Which of 13 films with (10-10) faces that contain tellurium has a surface energy of 0.12 J/m², within 0.02 J/m²? The surface energy is calculated with PBEsol in GPAW, one candidate at a time. The mean nearest-neighbour distance of each candidate is known from earlier calculations:

```
candidate	crystal structure	film	mean nearest-neighbour distance (Å)
MnNiTe2(10-10)	P-3m1	6.9 Å	2.586
PdTe(10-10)	NiAs type	10.8 Å	2.729
CoTe(10-10)	NiAs type	6.7 Å	2.517
CsTaTe3(10-10)	P6_3/mmc	6.9 Å	2.979
CrFeTe2(10-10)	P-3m1	3.5 Å	2.628
GeTe(10-10)	NiAs type	14.7 Å	2.849
Sn3Te2Se(10-10)	P-3m1	7.6 Å	2.873
ZnTe(10-10)	P6_3mc	7.4 Å	2.544
PtTe2(10-10)	CdI2 type	14.0 Å	2.649
CrPtTe4(10-10)	P-3m1	13.7 Å	2.631
ScTe(10-10)	NiAs type	14.0 Å	2.863
CdTe(10-10)	wurtzite	7.9 Å	2.739
RhTe2(10-10)	CdI2 type	13.5 Å	2.585
```

In earlier results for films with (10-10) faces that contain tellurium, the surface energy is mostly lower where the mean nearest-neighbour distance is larger. Candidates are chosen accordingly.

First candidate: CoTe(10-10), giving 0.68 J/m². This is too high, so a crystal with a larger mean nearest-neighbour distance comes next: Sn3Te2Se(10-10), with 2.873 Å. It gives 0.37 J/m². Since the value is too high, the search moves to a larger mean nearest-neighbour distance: CsTaTe3(10-10) (2.979 Å), giving 0.11 J/m². The result is within the tolerance, and this crystal is the one sought.